It is to be determined which of 10 crystals that contain beryllium reaches a density of 3.153 g/cm³, with a tolerance of 0.100 g/cm³. The calculations are run one candidate at a time in VASP, with PBE. For each candidate, the mean atomic mass is known beforehand. These values are listed here.

| candidate | mean atomic mass (u) |
|---|---|
| MgBe2Te3 (P3m1) | 70.85 |
| BeSn2S3 (P4/mmm) | 57.10 |
| Be2CdS (P-6m2) | 40.62 |
| Be2H (CdI2 type) | 6.34 |
| MgBeS3 (P3m1) | 25.90 |
| Be3Te2S (P4/mmm) | 52.38 |
| Be2H (P-1) | 6.34 |
| Be7Te (Pm-3m) | 23.84 |
| LaBe2 (I4_1/amd) | 52.31 |
| NaBe4 (P4/mmm) | 11.81 |

Among crystals that contain beryllium, a higher mean atomic mass has mostly been found together with a higher density in earlier results. The choice of the next candidate was guided by this.

A first calculation for Be2CdS yields 4.652 g/cm³. The result is above the target. NaBe4, whose mean atomic mass is lower (11.81 u), is calculated next, and 1.552 g/cm³ is obtained. The linear estimate from the last two results is a mean atomic mass of about 26.69 u. The remaining candidate nearest to that is MgBeS3, at 25.90 u, and it gave 2.376 g/cm³. Search outcome: no match. According to the guiding rule and the values computed so far, the wanted crystal should have a mean atomic mass in the range 25.90 u to 40.62 u. No candidate left untested falls within this range. The closest value, 2.376 g/cm³, was given by MgBeS3.